This search runs through 15 crystals of space group P4/mmm that contain fluorine, one LDA calculation in Quantum ESPRESSO 7.5 at a time, until a volume per atom of 18.6 Å³, within 0.4 Å³, turns up.

We already know the mean atomic mass for all candidates. Here are the values.

| candidate | mean atomic mass (u) |
|---|---|
| AlTlF4 | 51.2 |
| CdCoF4 | 41.2 |
| CdNiF4 | 41.2 |
| BaScO2F | 46.7 |
| CsBr2F | 77.9 |
| Cs2YAgF6 | 57.7 |
| TaSF2 | 62.8 |
| CaMgF4 | 23.4 |
| LiBr2F | 46.4 |
| CdCuF4 | 42.0 |
| NaBr2F | 50.4 |
| WO2F | 58.7 |
| BaCdF4 | 54.3 |
| CdFeF4 | 40.7 |
| BaGaO2F | 51.6 |

For crystals of space group P4/mmm that contain fluorine, earlier results link the two properties: where the mean atomic mass is higher, the volume per atom is mostly larger too. That pattern steers the search.

We begin with CsBr2F, which gives 29.9 Å³. To bring the value down, we try BaGaO2F, with a mean atomic mass of 51.6 u, which is lower. It returns 12.4 Å³. A straight line through the last two results puts the target at a mean atomic mass of about 60.9 u. Of the remaining candidates, TaSF2 comes nearest with 62.8 u, and it gives 18.6 Å³. That matches the target of 18.6 Å³, and the search ends after three runs.